**Finding the biaxial strain in the (010) plane that gives CoCuAg2 (P2/m) the right Fermi velocity**

To settle which biaxial strain in the (010) plane yields a Fermi velocity of 2.92 ×10⁵ m/s for CoCuAg2 (P2/m), within 0.01 ×10⁵ m/s, a series of optB88-vdW calculations was run in VASP. The geometry of each crystal came from an earlier relaxation with PBEsol, a method other than the one used for the values here. Because runs can only be performed at -1.6, -0.8, 0, +0.8 and +1.6 %, the question comes down to choosing among these settings.

At 0 %, the opening run comes out at 2.95 ×10⁵ m/s. That is too high, but a single run does not reveal which way to go, so a second run follows at +0.8 %. It gives 3.00 ×10⁵ m/s. A straight line through the last two runs reaches the target at about -0.48 %. The nearest available setting is -0.8 %, which gives 2.90 ×10⁵ m/s. In the end no setting hits the mark. The neighbouring settings -0.8 % and 0 % give results that bracket the target of 2.92 ×10⁵ m/s, yet neither falls within the tolerance. The closer of the two is -0.8 %, at 2.90 ×10⁵ m/s, and a straight line between the two results would reach the target at roughly -0.48 %.

Gathered in one place, the runs look like this, listed from first to last.

```
strain (%)  mean Fermi velocity (×10⁵ m/s)
0                                     2.95
0.8                                   3.00
-0.8                                  2.90
```